## Single layers: search for a crystal with the required ionisation energy

Which of 14 single layers has an ionisation energy of 6.42 eV, within 0.10 eV? Candidates were calculated one at a time using HSE06 in VASP. Structural relaxation had been done separately, with r2SCAN+rVV10.

Earlier calculations had given the following values of band gap for the candidates.

```
candidate   band gap (eV)
PbSb2Te4             1.13
PbBi2Te4             1.44
Bi4Sb2Te8S           1.14
Ge2TeSe              1.27
NiH2O2               2.98
PtSnSe4              1.58
PbIF                 3.21
SnSb2Te4             0.86
MnPS3                1.96
SnO                  3.39
Ge2Bi2Se5            1.08
TiGeO3               2.74
GeBi2Te4             1.40
CrCl3                4.04
```

For single layers, earlier results indicated that the ionisation energy was mostly higher where the band gap was larger. The search made use of this.

The initial candidate, Ge2Bi2Se5, yielded an ionisation energy of 5.86 eV. The value was below the target. PtSnSe4 followed, with a larger band gap of 1.58 eV, and yielded 6.05 eV. By linear estimate, the target corresponded to a band gap of about 2.55 eV. TiGeO3 was the closest remaining match at 2.74 eV and gave 6.36 eV. The result met the target of 6.42 eV within the tolerance, so this was the crystal being sought.